I searched 10 crystals of two elements for a density of 4.1 g/cm³, allowing 0.3 g/cm³. The calculations were made with PBEsol in VASP, one candidate after another.

The known values of mean atomic mass for the candidates are these:

| candidate | structure | mean atomic mass (u) |
|---|---|---|
| AgI | wurtzite | 117.4 |
| VO2 | C2/m | 27.6 |
| Ge7Sn | P3m1 | 78.4 |
| PdBi | rock salt | 157.7 |
| AuBr | I4_1/amd | 138.4 |
| NdPt5 | P6/mmm | 186.6 |
| TiS | rock salt | 40.0 |
| NbIn | CsCl type | 103.9 |
| TiSi | P6_3/mmc | 38.0 |
| WO2 | Pbcn | 71.9 |

To choose the next candidate, I relied on earlier results for crystals of two elements: those with a higher mean atomic mass mostly show a higher density.

1. The first calculation, for PdBi, gave 11.7 g/cm³.
2. The result being too high, the next candidate was WO2, which has a lower mean atomic mass (71.9 u). It gave 11.0 g/cm³.
3. As the value was too high, I moved to VO2, whose mean atomic mass of 27.6 u is lower. It gave 4.1 g/cm³.

That result identifies the crystal I was looking for, and no further candidates were examined.